**Cd2SeS (P-4m2): reaching a set mean nearest-neighbour distance by adjusting biaxial strain in the (001) plane**

This part concerns Cd2SeS (P-4m2). Using revTPSS calculations in VASP, I search for the biaxial strain in the (001) plane at which its mean nearest-neighbour distance is 2.591 Å, give or take 0.001 Å. My runs are restricted to -2.4, -1.6, -0.8 and 0 %.

At −2.4 % I get 2.580 Å. The value so far was too low. Since stretching a crystal usually moves its atoms apart, I moved to −1.6 %, on the side this points to, and obtained 2.584 Å. Drawing a straight line through the last two results, I estimate the target at roughly −0.20 %. I ran the closest available setting, 0 %, and got 2.591 Å. Since this is within the tolerance, no further runs were needed.